# Finding the biaxial strain in the (001) plane that gives Li2Se (antifluorite) a chosen band gap

The biaxial strain in the (001) plane is varied until the band gap of Li2Se (antifluorite), calculated with LDA in GPAW, lies within 0.01 eV of 2.72 eV. The choice is limited to 0, +0.5, +1 and +1.5 %, since runs are possible only there.

The first run, at +1 %, gives 2.69 eV. The result lies below the target, and one run cannot tell which way to move. Trying 0 % gives 2.75 eV. The last two runs, joined by a straight line, point to about +0.50 %. At +0.5 %, the nearest available setting, the value is 2.72 eV. That is close enough to 2.72 eV. The search needed three runs in all.